Which biaxial strain in the (001) plane gives HfPtSi (half-Heusler) the wanted density

To find the biaxial strain in the (001) plane that gives HfPtSi (half-Heusler) a density of 12.24 g/cm³ within 0.02 g/cm³, I ran PBEsol calculations in Quantum ESPRESSO 7.5. The available settings for runs are -1.2, 0, +1.2 and +2.4 %, and no others.

The first run, at +1.2 %, gives 11.98 g/cm³.
The value so far is too low. Since stretching a crystal usually lowers its density, the next run was 0 %, which gave 12.11 g/cm³.
From a straight line through the last two points, the target falls at about -1.2 %. At -1.2 %, the nearest setting, the result is 12.24 g/cm³.
That is within the tolerance of the target, so the search ends here.